## Screening crystals of space group R3m for a target minimum direct gap

Calculations with LDA in CP2K 2026.2, done for one candidate at a time, are used to find which of 11 crystals of space group R3m has a minimum direct gap of 0.25 eV, within 0.05 eV.

From earlier calculations, the formation energy of every candidate is already known, as listed below.

| candidate | formation energy (eV/atom) |
|---|---|
| SnPbTeS | −0.4062 |
| MgAlGa3CdSe8 | −0.6312 |
| AlGa4Sb5 | −0.1546 |
| ZnSnSe2 | −0.3777 |
| YSc3InN5 | −1.8381 |
| MoAsF | −0.9365 |
| Al3GaInAs5 | −0.3892 |
| Zn3CdSe3S | −0.6845 |
| MgZn3HgS5 | −0.8787 |
| Al2In5As5P2 | −0.2782 |
| MoSe2 | −0.6795 |

Since earlier results for crystals of space group R3m show a smaller minimum direct gap mostly where the formation energy is higher, the candidates are chosen with this in mind.

For Zn3CdSe3S, the first candidate, the result is 1.05 eV.

This is too high, so a crystal with a higher formation energy comes next: AlGa4Sb5, whose formation energy is −0.1546 eV/atom. It gives 0.25 eV.

With this crystal found, the search is complete after two runs.